What biaxial strain in the (001) plane gives Cu2O (Pn-3m) the minimum direct gap we want?

The question here is which biaxial strain in the (001) plane brings the minimum direct gap of Cu2O (Pn-3m) to 0.472 eV, within 0.010 eV. We answer it with PBE calculations in VASP. Only 0, +1.5, +3 and +4.5 % are available as settings for the runs.

We start at +1.5 % and get 0.394 eV. The value is below the target, and it is not yet clear which way the setting should change. At +4.5 % the result is 0.269 eV.

On a straight line through the last two points, the target sits at about −0.4 %. The closest setting available is 0 %, with a result of 0.465 eV. This meets the target of 0.472 eV within the tolerance, so no further runs are needed. In all, the search took three runs.